## Finding the share of S replaced by Se that gives WS2 (single layer) a set band gap

We calculate the band gap of WS2 (single layer) with rev-vdW-DF2 in VASP 6.6.1 at several values of the share of S replaced by Se until it equals 1.633 eV within 0.002 eV. Runs are possible only at 0, 16.7, 66.7, 83.3 and 100 %.

A first run at 66.7 % yields 1.674 eV. Too high, but which way to go is not yet known. At 16.7 %: 1.853 eV.

The last two runs, joined by a straight line, point to about 78 %. At 83.3 %, the closest available, the result is 1.632 eV. The answer is 83.3 %, where the value is 1.632 eV, found in three runs.